Search over biaxial strain in the (0001) plane for the minimum direct gap of Si2Ge (P-3m1)

The biaxial strain in the (0001) plane at which Si2Ge (P-3m1) has a minimum direct gap of 1.12 eV (tolerance 0.04 eV) is determined from a series of LDA calculations with CP2K. Calculations are available only at -2, -1, 0, +1 and +2 %.

Starting at 0 %, the value obtained is 1.32 eV.
The result lies above the target. To find out which way the value moves, a run at -2 % is made, giving 1.59 eV.
Wrong direction. Reversing to +1 % yields 1.10 eV.
The deviation from the target 1.12 eV is within the tolerance, so the search stops here.
Exactly 1.12 eV corresponds, by interpolation between the runs, to about +0.91 %.